## Candidates for a given maximum zone-centre phonon frequency without LO shift among crystals of space group P3m1

Among 9 crystals of space group P3m1, a crystal with a maximum zone-centre phonon frequency without LO shift of 174.5 cm⁻¹, within 20.0 cm⁻¹, is sought. Candidates are calculated one after the other with PBE in VASP 6.6.1.

Each candidate is listed below with its mean atomic mass, which was known beforehand.

| candidate | mean atomic mass (u) |
|---|---|
| Cd2AsCl | 83.80 |
| Pb2SbI | 165.76 |
| YScInN3 | 48.45 |
| Mg3Se2S | 43.82 |
| MgBe3O4 | 14.42 |
| Ga3In3AsP5 | 65.29 |
| Al3SbP2 | 44.11 |
| GaIn2SbP2 | 80.51 |
| Zn4TeSe2S | 72.39 |

The selection is guided by a trend seen in earlier results for crystals of space group P3m1: where the mean atomic mass is higher, the maximum zone-centre phonon frequency without LO shift is mostly lower.

A first calculation was made for YScInN3, giving 573.6 cm⁻¹. Since the result was too high, Cd2AsCl was chosen next for its higher mean atomic mass of 83.80 u. A value of 197.2 cm⁻¹ was obtained. That is too high, so the next candidate should have a higher mean atomic mass: Pb2SbI, with a mean atomic mass of 165.76 u. It gives 111.3 cm⁻¹. At this stage the search is considered complete, with no crystal found. The results so far, read together with the search rule, point to a mean atomic mass between 83.80 u and 165.76 u. No untried candidate is located in that range. Of all the results, the one for Cd2AsCl came closest, at 197.2 cm⁻¹. The total effort amounted to three runs.